Goal: find the biaxial strain in the (0001) plane at which the band gap of GaAlSb2 (R3m) reaches 0.99 eV, within 0.03 eV. Calculations with LAK in VASP answer this. The crystal structures had been relaxed with PBEsol before these calculations. Runs are possible only at -1, 0, +1 and +2 %.

A first calculation at 0 % yields 0.90 eV. The result lies below the target, so a second run at -1 % is needed to find the direction. It gives 1.00 eV.

This is within the tolerance, so the search ends. By interpolation between the runs, the setting for exactly 0.99 eV is about -0.90 %.